This section locates the biaxial strain in the (0001) plane at which the calculated volume per atom of V2SeS3 (P-6m2) equals 17.38 Å³, within 0.06 Å³. All runs use PBE+D3(BJ) in VASP 6.6.1. The accessible settings are restricted to -1.5, 0, +1.5 and +3 %.

The first run, at 0 %, gives 17.02 Å³. +1.5 % is chosen next because the value is too low and stretching a crystal usually gives it more volume. This run gives 17.41 Å³. This value falls inside the tolerance, which concludes the search. Between the runs, the exact value of 17.38 Å³ corresponds to about +1.38 %.